Using biaxial strain in the (0001) plane to steer GaInO3 (R3c) toward a chosen mean nearest-neighbour distance

We look for the biaxial strain in the (0001) plane that brings the mean nearest-neighbour distance of GaInO3 (R3c) to 2.0139 Å, within 0.0030 Å, calculating each setting with MACE-MPA-0 in MACE. We can only run the calculations at -3, -1.5, 0, +1.5 and +3 %.

The first run, at 0 %, gives 1.9973 Å.

So far the result is too low. We know that stretching a crystal usually moves its atoms apart, so the next run uses +1.5 %. It gives 2.0118 Å. The value lies within the tolerance of the target, so no further runs are needed.